The target is a volume per atom of 19.53 Å³ for ZrTiPd2Sn2 (P-4m2), within 0.04 Å³, and the setting to be found is the pressure. All runs use PBEsol in VASP. Only the settings 0, 2, 4 and 6 GPa can be used for the calculations.

The search begins at 0 GPa. The result is 20.10 Å³.

With the result too high, the choice of the next setting follows from the fact that pressure lowers the volume per atom. Running 4 GPa gives 19.54 Å³. That result is close enough to 19.53 Å³, and the search stops.